We search 13 crystals that contain copper for a mean nearest-neighbour distance of 2.286 Å within 0.020 Å, running PET-OMat-S in UPET 0.3.1 for one candidate after another. For all candidates, the mean atomic mass is known in advance:

| candidate | structure | mean atomic mass (u) |
|---|---|---|
| Cu5IrWMo | Amm2 | 99 |
| AlCuS2 | I-42d | 39 |
| CaAlCuAs2 | Pmmm | 56 |
| CoCuSiGe | Pmc2_1 | 56 |
| Ga2InCuTe4 | I-42m | 104 |
| In8CoCuPd2 | P422 | 104 |
| LiGa2CuTe4 | I-42m | 90 |
| Ni4CuAgSn2 | Pm | 80 |
| InCuAuBi | P3m1 | 146 |
| CuAuPdSn | P3m1 | 121 |
| CoCuAg4Sn2 | Pm | 99 |
| Al3Cu4 | R-3m | 48 |
| In2Cu | P4/mmm | 98 |

Among crystals that contain copper, a higher mean atomic mass has mostly gone with a larger mean nearest-neighbour distance in earlier results. The search uses this to pick candidates.

For CoCuSiGe, the first candidate, the calculated mean nearest-neighbour distance is 2.330 Å. Too high. The next candidate, Al3Cu4, has a lower mean atomic mass of 48 u and gives 2.576 Å. For Al3Cu4, the result moved the wrong way. The mean atomic mass is evidently not the only factor. Since the value is too high, we choose AlCuS2, whose mean atomic mass is lower at 39 u. The result is 2.289 Å. It is the crystal that was looked for, found after three runs.